Search over share of Zn replaced by Mg for a target lattice parameter a in ZnTe (zinc blende)

At which share of Zn replaced by Mg does the lattice parameter a of ZnTe (zinc blende) come to 6.051 Å, within 0.020 Å? We answer this with calculations using PBEsol in GPAW. We restrict the calculations to the settings 0, 25, 50, 75 and 100 %, since the setup admits no others.

At 100 %, the first calculation yields 6.435 Å. The value from the first run is too high. That run used an extreme setting, so the search moves to the one side left open and tries 50 %. The result is 6.248 Å.

The value moves toward the target but falls short, so we go further, to 0 %, and obtain 6.057 Å. The target is met at 0 %, with 6.057 Å. In total we use three runs.